### Search among crystals of three elements for a target bulk modulus

The bulk modulus of 16 crystals of three elements is calculated one candidate at a time, with PET-OMat-S in UPET 0.3.1, until one reaches 128.7 GPa within 7.0 GPa. The volume per atom of each candidate, known from earlier calculations, is listed below.

<table>
<tr><th>candidate</th><th>volume per atom (Å³)</th></tr>
<tr><td>Ni3AgN (Pm-3m)</td><td>11.15</td></tr>
<tr><td>Bi2SeO2 (I4/mmm)</td><td>19.06</td></tr>
<tr><td>Si6GeC7 (I-4m2)</td><td>10.71</td></tr>
<tr><td>MnGa2Ir (P4/mmm)</td><td>14.09</td></tr>
<tr><td>Ni2SiGe (Pmn2_1)</td><td>12.87</td></tr>
<tr><td>Hf3C2N (I4/mmm)</td><td>12.25</td></tr>
<tr><td>Li6CoSn2 (P-62m)</td><td>17.87</td></tr>
<tr><td>Na4VO4 (I-4)</td><td>18.02</td></tr>
<tr><td>Al6SbAs5 (P3m1)</td><td>24.60</td></tr>
<tr><td>Sr3Mn2O8 (R-3m)</td><td>14.23</td></tr>
<tr><td>MnNi3Pt2 (P4/mmm)</td><td>12.93</td></tr>
<tr><td>MnFeP2 (Cm)</td><td>11.60</td></tr>
<tr><td>LaIn2Ni (Cmmm)</td><td>24.06</td></tr>
<tr><td>CdNi2O4 (I4_1/a)</td><td>11.45</td></tr>
<tr><td>CoNiPd2 (P3m1)</td><td>13.29</td></tr>
<tr><td>ScVHg (I4mm)</td><td>19.17</td></tr>
</table>

Earlier results for crystals of three elements show that a larger volume per atom mostly goes with a lower bulk modulus. This guides the choice of candidates.

First candidate: CoNiPd2. Its bulk modulus comes out as 173.6 GPa. Too high. Next is a crystal with a larger volume per atom: Li6CoSn2, at 17.87 Å³. It gives 31.8 GPa. Following a linear estimate, the target should lie at a volume per atom of about 14.74 Å³. No remaining crystal is closer to this than Sr3Mn2O8, at 14.23 Å³. Its result is 78.3 GPa. The result lies below the target, so MnGa2Ir is tried next, as its volume per atom is smaller (14.09 Å³). It gives 129.8 GPa. This meets the target within the tolerance, so the search ends here with this crystal.